**Finding a crystal with a chosen elastic constant C12 among crystals of space group P4/m**

Among 9 crystals of space group P4/m, a crystal is sought whose elastic constant C12 is 199 GPa, within 7 GPa. Each candidate is calculated in turn with PET-OMAD-S, using UPET.

The formation energy of every candidate is known from previous calculations and is tabulated as follows.

| candidate | formation energy (eV/atom) |
|---|---|
| SrTiB4C4 | -0.14 |
| Cs2GeSnI6 | -1.03 |
| Y4Pd4SiBi | -0.87 |
| SrScB4C4 | -0.31 |
| SrHfB4C4 | -0.24 |
| Cs2SnPbI6 | -1.12 |
| SrZrB4C4 | -0.29 |
| Y4InPd4Bi | -0.91 |
| Y4GaPd4Bi | -0.89 |

Previous calculations on crystals of space group P4/m show a tendency for the elastic constant C12 to be higher when the formation energy is higher, and this informs the selection.

1. The search begins with SrZrB4C4. Its elastic constant C12 is calculated as 186 GPa.
2. The result falls short of the target, so the search turns to a higher formation energy. With SrHfB4C4, whose formation energy is -0.24 eV/atom, the value is 201 GPa.

With the target at 199 GPa, this result is close enough, and the search concludes with this crystal.